**Searching crystals of space group Fm-3m for a target maximum zone-centre phonon frequency without LO shift**

The aim is to find, among 10 crystals of space group Fm-3m, one with a maximum zone-centre phonon frequency without LO shift of 553 cm⁻¹, within a tolerance of 10 cm⁻¹. The calculations use SevenNet-0 in SevenNet and are done one candidate at a time. We already have the bulk modulus of every candidate from earlier calculations. These values are:

| candidate | bulk modulus (GPa) |
|---|---|
| Sr2TiPbO6 | 127.0 |
| BaCaHf2O6 | 165.6 |
| Ba2NaRuO6 | 76.6 |
| Ca2TiMnO6 | 148.2 |
| Ba2TiPbO6 | 112.5 |
| Na2NbVO6 | 171.2 |
| Ba2TaAlO6 | 155.3 |
| LaYTi2S6 | 106.5 |
| Ba2LiRuO6 | 86.1 |
| Ca6TiO8 | 101.9 |

In earlier results for crystals of space group Fm-3m, the maximum zone-centre phonon frequency without LO shift was mostly higher when the bulk modulus was higher. The next candidate is chosen with this in mind.

We start with Ba2TaAlO6. Its maximum zone-centre phonon frequency without LO shift is 739 cm⁻¹. Since the result exceeds the target, the next choice is Ca6TiO8, whose bulk modulus of 101.9 GPa is lower. It yields 548 cm⁻¹. That matches the target of 553 cm⁻¹, so this crystal is the one sought.